A search among films with (010) faces for a prescribed electron affinity

Calculations with r2SCAN in GPAW are used to identify which of 10 films with (010) faces has an electron affinity of 4.03 eV, within 0.06 eV. The candidates are treated one at a time. All values refer to crystal structures that had been relaxed with PBE in an earlier step.

The following table lists the band gap of the candidates, taken from earlier calculations.

| candidate | crystal structure | film | band gap (eV) |
|---|---|---|---|
| Al2Ga2InAs5(010) | Cm | 6.2 Å | 0.66 |
| Ga5SbAs4(010) | Cm | 4.1 Å | 1.65 |
| AlGa5As6(010) | Cm | 12.2 Å | 1.28 |
| HfSnO4(010) | P2_1/m | 7.0 Å | 3.38 |
| Li2ZrO3(010) | C2/c | 13.6 Å | 3.37 |
| Ga3AlN4(010) | Cm | 8.0 Å | 2.29 |
| Ga3As2P(010) | Imm2 | 12.0 Å | 1.34 |
| HfTiS4(010) | Pc | 12.4 Å | 1.18 |
| B5P3N2(010) | Imm2 | 14.8 Å | 0.19 |
| GaAlP2(010) | Pmc2_1 | 6.7 Å | 1.89 |

In earlier results for films with (010) faces, the band gap and the electron affinity mostly move in opposite directions: a larger band gap goes with a smaller electron affinity. This is used to select candidates.

The first candidate is GaAlP2(010), whose electron affinity comes out as 3.96 eV. With the value too low, Ga3As2P(010) is chosen next for its smaller band gap of 1.34 eV. Its result is 3.95 eV. The value obtained for Ga3As2P(010) departs from the target rather than approaching it. This shows that the band gap is not the only relevant factor, and further candidates are considered. Since the value is too low, a candidate with a smaller band gap follows, namely HfTiS4(010) with 1.18 eV. The calculation gives 5.25 eV. The result lies above the target. Moving to a larger band gap, the next candidate is AlGa5As6(010), at 1.28 eV, and it gives 4.02 eV. This identifies the crystal sought, after four runs.